Which of 11 crystals that contain boron has a formation energy of -0.340 eV/atom, to within 0.030 eV/atom? The formation energy is calculated with PBEsol in VASP, one candidate at a time.

For each candidate the volume per atom has been calculated before, and the values are listed in the table.

```
candidate	structure	volume per atom (Å³)
FeNiW4B4	C2/m	10.16
Al2B2Sb3P	Fmm2	21.09
VBO4	Cmmm	8.15
AlB3P2N2	R3m	9.94
Ga3In2BN6	P3m1	11.80
FeCo2NiB2	Cm	8.48
CrB4	Pnnm	7.21
Al2BAsP2	I-4m2	17.98
Fe3PtB4	Pm	8.41
Al2GaBP4	Cm	17.95
Al2GaBSb4	P3m1	26.21
```

We are guided by earlier results for crystals that contain boron: within this group, a larger volume per atom mostly goes with a higher formation energy.

Take Al2BAsP2 first. Its calculated formation energy is -0.219 eV/atom.

That is too high, so we turn to a crystal with a smaller volume per atom: Al2GaBP4, whose volume per atom is 17.95 Å³. It gives -0.314 eV/atom.

This is the crystal we were looking for, so the search ends here.